Searching crystals of space group Immm that contain carbon for a target maximum zone-centre phonon frequency without LO shift

Can one of 11 crystals of space group Immm that contain carbon reach a maximum zone-centre phonon frequency without LO shift of 1044 cm⁻¹? A match within 10 cm⁻¹ counts. We test candidates one after another with MACE-MPA-0, run in MACE 0.3.16. Past calculations have worked out the bulk modulus for each of these crystals. The table below collects them.

```
candidate  bulk modulus (GPa)
Ta2NbC3                 368.5
HfTi2CN2                271.6
Ta2VC3                  330.2
Ta2Nb3C5                355.7
Ga3RuC4                 110.1
Mg3RuC4                 106.4
Nb2VCN2                 246.4
Ti5C2N3                 280.5
HfTa4C5                 361.8
Hf4TiC5                 269.8
Ti3CN2                  285.0
```

Earlier results give a useful hint, at least for crystals of space group Immm that contain carbon. The bulk moduli and maximum zone-centre phonon frequencies without LO shift mostly move in opposite directions. So a candidate with a higher bulk modulus likely has a lower maximum zone-centre phonon frequency without LO shift.

We start with Nb2VCN2. The result is 648 cm⁻¹. That is too low. So the next crystal should have a lower bulk modulus. We pick Mg3RuC4, with 106.4 GPa. It gives 1040 cm⁻¹. That does it. Mg3RuC4 gives 1040 cm⁻¹, within range of 1044 cm⁻¹.